Goal: find one of 11 crystals of space group P3m1 with an elastic constant C12 of 26.65 GPa, within 5.00 GPa. Candidates are calculated one by one with MACE-MPA-0 in MACE. Earlier calculations provide the mean nearest-neighbour distance for all candidates, as listed here.

```
candidate  mean nearest-neighbour distance (Å)
Ta2NbVC2                                2.1481
Ti2NiCN2                                2.0455
CoNiPdSi6                               2.3341
MgSnPbTe3                               3.1228
Hf2Si3C5                                1.9660
MgZn3TeS3                               2.4101
HfTaC                                   2.2273
GaB2As2P                                2.0741
ZrWN                                    2.1650
AgAuPd2Sn                               2.7248
CuAuSnBi                                2.7343
```

Among crystals of space group P3m1, a larger mean nearest-neighbour distance mostly goes with a lower elastic constant C12. Earlier results show this, and the search uses it. The first candidate is Ti2NiCN2. Its elastic constant C12 comes out as 161.86 GPa. Above the target, so we move to a larger mean nearest-neighbour distance. MgSnPbTe3 has 3.1228 Å and gives 24.08 GPa. This is the crystal the search looked for.